This study addressed the biaxial strain in the (010) plane required for a density of 6.91 g/cm³ in YInN2 (Cm), within 0.02 g/cm³. The density was calculated with PBEsol using VASP. Only the settings 0, +1.2, +2.4 and +3.6 % were available for the calculations.

The starting point was 0 %, with a result of 7.17 g/cm³. The value obtained so far was too high. Since stretching a crystal usually lowers its density, the search moved to +2.4 %, which gave 6.92 g/cm³. This met the target of 6.91 g/cm³ within the tolerance, completing the search after two runs.